We seek, among 10 crystals that contain cobalt, a crystal whose formation energy equals -0.22 eV/atom to within 0.02 eV/atom, calculating the formation energy of each candidate in turn with GPAW 26.7.0 using PBEsol.

Each candidate's mean atomic mass, known from the outset, is collected in the table that follows.

| candidate | structure | mean atomic mass (u) |
|---|---|---|
| CoAgO4 | Amm2 | 38.47 |
| V3Co3Si2GeSn | Pm | 57.71 |
| Co3Cu | P-6m2 | 60.09 |
| Co3NiPt | P3m1 | 86.11 |
| CoCuPtMo9 | P4mm | 98.43 |
| Al3CoCu2 | Fmm2 | 44.50 |
| MnCoAs2P2 | P2/m | 54.28 |
| La2ZrCoO6 | P4/mmm | 52.40 |
| Fe3Co2Ni7 | Amm2 | 58.02 |
| CoPtB | Ima2 | 88.27 |

Among crystals that contain cobalt, earlier results indicate that a higher mean atomic mass mostly goes together with a higher formation energy, which served as a guide in selecting the next candidate.

Calculated first, Co3NiPt has a formation energy of 0.24 eV/atom. As the result exceeds the target, the search turns to a crystal with a lower mean atomic mass, namely Co3Cu (60.09 u), and obtains 0.07 eV/atom. The value lies above the target, which points to a candidate whose mean atomic mass is lower. For MnCoAs2P2, with 54.28 u, the result is -0.41 eV/atom. On a linear estimate from the two latest results, the target corresponds to a mean atomic mass of roughly 56.58 u, so V3Co3Si2GeSn (57.71 u), the closest of those left, is calculated next and yields -0.32 eV/atom. As the result falls short of the target, the search turns to a crystal with a higher mean atomic mass, namely Fe3Co2Ni7 (58.02 u), and obtains -0.07 eV/atom. Taken together, the results obtained so far and the rule that guided the search place the desired crystal at a mean atomic mass between 57.71 u and 58.02 u, yet none of the untried candidates falls within that window. The closest value came from V3Co3Si2GeSn, at -0.32 eV/atom.